Sought: the biaxial strain in the (11-20) plane at which GaBP2 (P3m1) has an in-plane stress of -4.44 GPa, within 0.40 GPa. Calculated with PBEsol in VASP. Runs are possible only at the following settings: -1.6, -0.8, +0.8 and +1.6 %.

The first run, at +1.6 %, gives 4.27 GPa.

The current value is too high. It is known that more stretching needs more tensile stress. The next setting is therefore -0.8 %, giving -2.02 GPa.

Taking the last two runs as a straight line, the target falls at about -1.72 %. The closest setting available, -1.6 %, yields -4.16 GPa.

The result is within the tolerance, and the search stops.